The target is a Fermi velocity of 9.333 ×10⁵ m/s, within 0.300 ×10⁵ m/s, among 9 crystals of two elements. Each candidate is calculated separately with PBE in Quantum ESPRESSO.

Earlier calculations give the volume per atom of each candidate:

| candidate | structure | volume per atom (Å³) |
|---|---|---|
| HfAl3 | I4/mmm | 17.355 |
| AuPd | P4/nmm | 16.616 |
| CoCu3 | R-3m | 11.635 |
| GaN | WC type | 10.318 |
| PtSi | zinc blende | 19.978 |
| NiMo | P4/nmm | 13.383 |
| Pt3Ir | P4/mmm | 15.332 |
| InCu | CsCl type | 17.704 |
| TiS | NiAs type | 14.858 |

Among crystals of two elements, a larger volume per atom mostly goes with a higher Fermi velocity, according to earlier results. The search uses this. The search starts with GaN: 4.936 ×10⁵ m/s. That is too low, so a crystal with a larger volume per atom comes next: TiS, with 14.858 Å³. It gives 2.683 ×10⁵ m/s. The step to TiS went away from the target despite the rule of thumb. Since the volume per atom is not all that counts, the search goes on. As the result is too low, a candidate with a larger volume per atom is taken next. For PtSi (19.978 Å³), the calculation gives 9.457 ×10⁵ m/s. This is the crystal that was looked for, and the search ends.